## On the choice of biaxial strain in its plane for a given electron affinity of NbReS4 (single layer)

Calculations with PBE, performed in VASP, are used to determine the biaxial strain in its plane at which the electron affinity of NbReS4 (single layer) equals 4.722 eV to within 0.020 eV. Within this study, a crystal can be evaluated at 0, +0.8, +1.6 and +2.4 % only.

The initial setting is 0 %. This gives 4.486 eV.
The first run lay at the limit of the available settings, and its value is too low. Of the settings left, +0.8 % is taken next. The result is 4.595 eV.
Drawing a straight line through the two most recent points, one expects the target at roughly +1.73 %. The run at +1.6 %, the nearest available setting, gives 4.715 eV.
This agrees with the target of 4.722 eV within the tolerance, and the search ends after three runs.

The runs described above are listed below in the order in which they were carried out.

```
strain (%)  electron affinity (eV)
0                            4.486
0.8                          4.595
1.6                          4.715
```